We have 10 crystals of three elements, and we want the one whose mean nearest-neighbour distance comes to 2.699 Å, give or take 0.020 Å. Each candidate gets its own r2SCAN calculation in GPAW.

We don't have to calculate the mean atomic mass. It is already known for all candidates:

| candidate | mean atomic mass (u) |
|---|---|
| Hf3Cu4As2 (P-62m) | 104.4 |
| Hg2TeS (P3m1) | 140.2 |
| ZnCd5O6 (P-3m1) | 60.3 |
| MoAsP (Cm) | 67.3 |
| Ti3NbSi8 (Amm2) | 38.4 |
| GaBC (P-6m2) | 30.8 |
| Cr3W2N5 (P-6m2) | 59.4 |
| MgSiP2 (I-42d) | 28.6 |
| GeSn2C (P-4m2) | 80.5 |
| ZnCdTe2 (I-42d) | 108.2 |

For crystals of three elements, earlier results suggest that a higher mean atomic mass mostly goes with a larger mean nearest-neighbour distance. That tells us which candidate to try.

Our first choice is ZnCd5O6, and we get 2.305 Å.

With the value below the target, ZnCdTe2 is tried next for its higher mean atomic mass of 108.2 u. The result is 2.691 Å.

So this crystal is the one we wanted, and we are done.